**Which of the crystals of space group P-3m1 has the wanted transverse speed of sound?**

Here the question was which of 15 crystals of space group P-3m1 reaches a transverse speed of sound of 4.723 km/s, to within 0.100 km/s. The candidates were done one after another with PBEsol in the unnamed plane-wave code.

We already have the volume per atom of each candidate from previous calculations. They are:

| candidate | volume per atom (Å³) |
|---|---|
| Fe2N3 | 8.05 |
| Hf2CO | 11.95 |
| Ba3Ti2SnO9 | 12.99 |
| Ta2MoC3 | 10.68 |
| Zr2PC | 15.28 |
| Nb2N3 | 10.27 |
| TaMoC2 | 10.86 |
| VMo3N4 | 9.49 |
| In3Rh2 | 18.87 |
| AlCu2Pt | 13.26 |
| AlCo2Ge2 | 13.21 |
| Y3Mg2In | 26.00 |
| Nb4W5 | 16.39 |
| HfNbC2 | 12.24 |
| ZnIn2Ni | 18.76 |

A helpful pattern from earlier work on crystals of space group P-3m1 is that those with a larger volume per atom mostly have a lower transverse speed of sound. We can use that to decide which candidate to try.

I started with Y3Mg2In, which gives 2.534 km/s. That is too low, so the next candidate should have a smaller volume per atom: Nb4W5, with a volume per atom of 16.39 Å³. It gives 2.623 km/s. This is less than the target, which points toward a smaller volume per atom. Fe2N3, with 8.05 Å³, gives 4.660 km/s. This is close enough to the target of 4.723 km/s, so the search ends here, after three runs.